# Matching a wanted product of resistivity and mean free path within crystals that contain tin

Among 8 crystals that contain tin, we search for one whose product of resistivity and mean free path is 11.11 ×10⁻¹⁶ Ω m² within 0.10 ×10⁻¹⁶ Ω m². The candidates are calculated one by one with PBE, using GPAW 26.7.0. The table below gives the Fermi velocity for each candidate, taken from earlier calculations.

```
candidate     structure  mean Fermi velocity (×10⁵ m/s)
LiPd2Sn         Heusler                            8.52
LiMgSn     half-Heusler                            8.25
MgAuSn     half-Heusler                            9.81
AuSn3        Cu3Au type                            8.71
Li2AgSn         Heusler                           10.41
MgCuSn     half-Heusler                            9.77
Ni2AgSn         Heusler                            6.06
Co2AgSn         Heusler                            2.73
```

Earlier results suggest a useful rule for crystals that contain tin: those with a higher Fermi velocity mostly have a larger product of resistivity and mean free path. The search followed this rule.

For Co2AgSn, the first candidate, the calculated product of resistivity and mean free path is 6.95 ×10⁻¹⁶ Ω m².

To bring the value up, we take LiMgSn, which has a higher Fermi velocity (8.25 ×10⁵ m/s). This gives 11.17 ×10⁻¹⁶ Ω m².

That matches the target of 11.11 ×10⁻¹⁶ Ω m², and the search stops after two runs.